In this example we want to find the biaxial strain in the (110) plane at which the mean nearest-neighbour distance of SnF2 (P4_12_12) comes to 2.1228 Å, within 0.0005 Å. We answer this with calculations using PBE in the unnamed code. Only -1, 0, +1 and +2 % are available as settings for the runs, and any answer must be chosen from among them.

Our first calculation, at 0 %, yields 2.1197 Å.
The value is below the target. Since one run does not show the direction, we try -1 % next and get 2.1230 Å.
The result lies within the tolerance, which means the search is finished. Reaching 2.1228 Å took two runs.
Between the runs, the value would pass through exactly 2.1228 Å at about -0.94 %, according to interpolation.